A search among crystals that contain silicon for a given Young's modulus

We search 10 crystals that contain silicon for a Young's modulus of 107.4 GPa. The tolerance is 10.0 GPa. Candidates are calculated one after the other with GFN1-xTB in tblite.

Earlier calculations provide the following values of mean nearest-neighbour distance.

```json
[
  {"candidate": "Si14GeSn (P-42m)", "mean nearest-neighbour distance (Å)": 2.429},
  {"candidate": "Si4GeC5 (I-4m2)", "mean nearest-neighbour distance (Å)": 1.944},
  {"candidate": "Si5PbN8 (R-3m)", "mean nearest-neighbour distance (Å)": 1.874},
  {"candidate": "TiSi8SnC10 (Pm)", "mean nearest-neighbour distance (Å)": 1.924},
  {"candidate": "SiC (I2_12_12_1)", "mean nearest-neighbour distance (Å)": 1.819},
  {"candidate": "SiGeC14 (Imm2)", "mean nearest-neighbour distance (Å)": 1.597},
  {"candidate": "Si5PbC6 (Cm)", "mean nearest-neighbour distance (Å)": 1.942},
  {"candidate": "TiSi3C4 (P-4m2)", "mean nearest-neighbour distance (Å)": 1.920},
  {"candidate": "Si9GePb2C12 (P3m1)", "mean nearest-neighbour distance (Å)": 1.961},
  {"candidate": "Si5Sn (Imm2)", "mean nearest-neighbour distance (Å)": 2.424}
]
```

For crystals that contain silicon, mean nearest-neighbour distance and Young's modulus mostly move in opposite directions in earlier results. A larger mean nearest-neighbour distance therefore suggests a lower Young's modulus. The search begins with SiC, which gives 224.3 GPa. This is too high, so a crystal with a larger mean nearest-neighbour distance is next: Si9GePb2C12, with 1.961 Å. It gives 289.5 GPa. The value for Si9GePb2C12 moved away from the target. Thus mean nearest-neighbour distance is not the only factor. We go on. Since the value is too high, we try Si5Sn. Its mean nearest-neighbour distance of 2.424 Å is larger. The result is 101.8 GPa. This crystal matches the target of 107.4 GPa. No further candidates are needed.